Tuning the electron affinity of AlH3 (R-3c) by thickness of a film with (11-20) faces

Question: at which thickness of a film with (11-20) faces does the electron affinity of AlH3 (R-3c) come to 4.1 eV, within 0.1 eV? I answer it with r2SCAN calculations in VASP. The geometries come from an earlier PBEsol relaxation. The available settings are 4.4, 6.6, 8.8 and 11 Å, and nothing in between.

I begin with 6.6 Å and get 3.8 eV.

Below the target. To find the direction, I add a run at 4.4 Å. It gives 3.2 eV.

Wrong direction. I go to the other side, 11 Å. It gives 4.3 eV.

Bracketed by 6.6 Å and 11 Å. I try 8.8 Å, which lies between, and get 4.1 eV.

This is close enough to 4.1 eV. The search ends after four runs.